Out of 16 films with (11-20) faces we seek one whose ionisation energy is 4.664 eV to within 0.100 eV, computing the ionisation energy for one candidate at a time with PBE in CP2K. All calculations start from structures that were relaxed earlier with PBEsol. The band gap of each candidate is known from earlier calculations and is listed in the table below.

```
candidate	crystal structure	film	band gap (eV)
Si2PbC3(11-20)	P3m1	6.6 Å	0.39
SrCaO2(11-20)	P-6m2	5.1 Å	0.86
BaTaSbO6(11-20)	P312	8.1 Å	2.38
CaAlInO4(11-20)	R3m	5.1 Å	1.74
AlGaInP3(11-20)	P3m1	9.9 Å	1.06
Zn3SeS2(11-20)	P3m1	7.7 Å	2.32
K2ZnCdBi2(11-20)	P-6m2	4.8 Å	0.99
Al4InAs3P2(11-20)	R3m	8.0 Å	1.21
ScInO3(11-20)	R3c	10.8 Å	2.13
Sn2TeSe(11-20)	R-3m	4.3 Å	1.01
Al2O3(11-20)	R-3	9.6 Å	3.70
Al2PN(11-20)	R3m	8.6 Å	0.67
VGaC2(11-20)	P6_3mc	8.2 Å	0.54
Zn5Te3Se2(11-20)	R3m	6.3 Å	1.68
MgScGaO4(11-20)	R3m	4.9 Å	3.07
GaInAs2(11-20)	R3m	8.3 Å	1.08
```

A guide for the search comes from earlier results for films with (11-20) faces. Within this group, a larger band gap mostly goes with a higher ionisation energy.

1. The first run is for GaInAs2(11-20) and gives 4.818 eV.
2. The value is too high. We move to a smaller band gap and take K2ZnCdBi2(11-20) (0.99 eV), which gives 3.516 eV.
3. Because the last result falls short of the target, AlGaInP3(11-20) is taken next for its larger band gap of 1.06 eV. Its result is 5.402 eV.
4. The value is too high, so the search turns to a smaller band gap: Sn2TeSe(11-20), at 1.01 eV, gives 4.676 eV.

The result matches the target of 4.664 eV within the tolerance, and this crystal is the one sought. The search ends after four runs.